## Finding among crystals of space group P4/mmm a crystal with a given maximum zone-centre phonon frequency without LO shift

This search looks among 12 crystals of space group P4/mmm for one whose maximum zone-centre phonon frequency without LO shift equals 348.36 cm⁻¹, within 20.00 cm⁻¹. Candidates are calculated one after the other with PET-OMAD-S in UPET. Each candidate's mean atomic mass is already known. The table below lists these values.

| candidate | mean atomic mass (u) |
|---|---|
| TiMoCN | 42.46 |
| Ti2Al5Mo | 40.82 |
| PtPbTeSe | 152.21 |
| KSn2PCl6 | 52.02 |
| TaNbRh6 | 111.41 |
| ZnNi | 62.04 |
| MgZnAu6 | 158.94 |
| YScIn2N4 | 52.44 |
| Al3Cu2Ir | 66.71 |
| RhRe | 144.56 |
| Ti2Ru3Mo | 82.48 |
| Hf3Pd5 | 133.45 |

Previous results for crystals of space group P4/mmm point to a common trend, in which candidates with a higher mean atomic mass mostly have a lower maximum zone-centre phonon frequency without LO shift. This trend is used to pick the next candidate.

1. The first calculation is for Hf3Pd5. Its maximum zone-centre phonon frequency without LO shift comes out as 183.74 cm⁻¹.
2. Because the value is too low, the search turns to Ti2Ru3Mo, which has a lower mean atomic mass (82.48 u). The calculation gives 345.97 cm⁻¹.

This value matches 348.36 cm⁻¹ within the tolerance, so this crystal is the one that was looked for.